Screening films with (11-20) faces by surface energy

Target: surface energy of 3.54 J/m² ± 0.10 J/m² among 15 films with (11-20) faces. Candidates are calculated one by one with PBEsol in VASP. Earlier calculations give the mean nearest-neighbour distance of each candidate:

```
candidate           crystal structure    film  mean nearest-neighbour distance (Å)
Cd2Pb3Te4Se(11-20)               R-3m   6.6 Å                                 2.86
FeSe(11-20)                 NiAs type   5.6 Å                                 2.31
CdSnBiSb(11-20)                   R3m   4.7 Å                                 2.77
MgCdSeS(11-20)                    R3m   8.3 Å                                 2.46
NaCu4S4(11-20)                  P-3m1   5.6 Å                                 2.22
PdPtTe2(11-20)                  P-3m1   4.2 Å                                 2.62
Mg3ZnSe4(11-20)                  R-3m   5.7 Å                                 2.60
Ag2PdSn(11-20)                   P3m1   4.6 Å                                 2.69
AlAuO2(11-20)                    R-3m   5.8 Å                                 1.87
ZnCdTeSe(11-20)                   R3m   8.6 Å                                 2.50
CoNiRu(11-20)                    P3m1   5.1 Å                                 2.38
TaN(11-20)                    WC type  13.2 Å                                 2.17
In5BiSb4(11-20)                   R3m   7.0 Å                                 2.83
Cu2SnBi(11-20)                  P-6m2   6.4 Å                                 2.60
NaYS2(11-20)                     R-3m   3.9 Å                                 2.60
```

The choice of candidates follows a trend seen earlier for films with (11-20) faces. Those with a larger mean nearest-neighbour distance mostly have a lower surface energy.

Starting with CdSnBiSb(11-20): 0.35 J/m². Below target. Next is TaN(11-20), with a smaller mean nearest-neighbour distance of 2.17 Å: 3.47 J/m². Result for TaN(11-20): 3.47 J/m², which meets the target.